### Setting the lattice parameter a of InAlN2 (P3m1) by adjustment of the pressure

We seek the pressure at which InAlN2 (P3m1) attains a lattice parameter a of 3.3137 Å, within 0.0020 Å, using PET-OMat-S calculations in UPET. Calculations are, however, available only at 0, 1.5, 3, 4.5 and 6 GPa, so the answer must be drawn from these settings alone.

We begin at 0 GPa, which gives 3.3363 Å. 1.5 GPa is the setting taken next. The reasoning is straightforward: the value is at present too high, and pressure usually shortens the lattice parameters. At 1.5 GPa the calculation gives 3.3244 Å.

Taking the last two results to lie on a straight line gives an estimate of about 2.8 GPa, and the run is made at the nearest available setting, 3 GPa. It gives 3.3131 Å. The result lies within the tolerance, so no further runs are needed.